### Finding the isotropic strain that gives CsPbBr3 (cubic perovskite) a chosen band gap

The question for CsPbBr3 (cubic perovskite) is at which isotropic strain its band gap reaches 0.98 eV, within 0.02 eV. We answer it with LDA calculations in the unnamed code. The calculations can only be run at the following settings: -3, -2.4, -1.8, -1.2, -0.6 and 0 %.

Our first run is at -0.6 %. It gives 1.08 eV. We are above the target, and with only one run the way forward is not clear. At -1.8 % the value is 0.90 eV. The linear estimate from the last two runs is about -1.27 %. The nearest available setting is -1.2 %, and there the value is 0.99 eV. This result is close enough to the target of 0.98 eV, and the search stops after three runs.